**Thickness of a film with (11-20) faces as a control parameter for the electron affinity of AlBN2 (P3m1)**

The question addressed here is at which thickness of a film with (11-20) faces the electron affinity of AlBN2 (P3m1) reaches 3.1 eV, within 0.1 eV. It is answered by PBE calculations in GPAW 26.7.0. The available runs are restricted to 4.3, 5.7, 7.2 and 8.6 Å, and no intermediate settings can be computed.

At 5.7 Å, the first calculation yields 2.7 eV. This is too low, and a single run does not show in which direction to move. A second run is therefore made at 7.2 Å, giving 2.5 eV.

As the previous step increased the distance from the target, the next run is made at 4.3 Å, on the opposite side, with the result 3.1 eV. The target, 3.1 eV, is thus reached within the tolerance after three runs.